The goal is to find the share of Sc replaced by Y that gives Sc3In2N5 (Immm) a lattice parameter c of 16.351 Å, within 0.030 Å. Calculations with MACE-MPA-0 in MACE 0.3.16 are used for this. The calculations can only be done at 0, 33.3, 66.7 and 100 %.

I started at 0 %. This gives 16.084 Å. The first result, taken at the outermost setting, was under the target. The search can only move one way from there, so 66.7 % followed, giving 16.580 Å. The last two runs define a straight line. This line reaches the target at roughly 36 %. The run at the nearest setting, 33.3 %, gives 16.345 Å. The target of 16.351 Å is met within the tolerance. The search took three runs.